Which of the crystals of space group R3m has the minimum direct gap we want

We're looking through 12 crystals of space group R3m for a minimum direct gap of 0.61 eV, with a tolerance of 0.10 eV. The minimum direct gap of each candidate is calculated with rSCAN in VASP as we go. For the structures, we used ones already relaxed with r2SCAN, a separate method from the one used here. Each candidate comes with a known mean atomic mass:

```
candidate	mean atomic mass (u)
B7Sb3P4	40.3
B5SbAs2P2	38.8
Ga2In2AsP3	67.1
Al5SbAs2P2	46.8
Al2In3As3P2	68.5
Zn2CdHgS4	71.5
Ti2Si3C5	24.0
Al2Ga2InN5	37.8
AlBN2	16.5
SnPb4TeS4	120.3
ZrTiPb2O6	64.9
ZrSiC2	35.8
```

We can lean on earlier results here. For crystals of space group R3m, a higher mean atomic mass mostly comes with a smaller minimum direct gap.

The first candidate is ZrTiPb2O6, and it gives 3.15 eV. The value is too high. A crystal with a higher mean atomic mass is taken next, SnPb4TeS4 (120.3 u), and gives 0.56 eV. So the search is over, since this crystal is the one being looked for.